## Setting the share of Ga replaced by Al for a given lattice parameter b of Ga5InN6 (Pm)

For Ga5InN6 (Pm), the share of Ga replaced by Al is to be found at which the lattice parameter b comes to 3.201 Å, with a tolerance of 0.004 Å. The runs are done with PBE in VASP. Runs can be performed at the following settings only: 0, 40, 60, 80 and 100 %.

First, 40 % is tried. This gives 3.236 Å.
The result is too high, and the direction cannot be told from a single run. At 60 %, 3.220 Å is then found.
Linear estimation from the last two runs points to about 84 %, so 80 % is used as the nearest setting. This yields 3.201 Å.
Since the tolerance is satisfied, the search stops at this point, after three runs.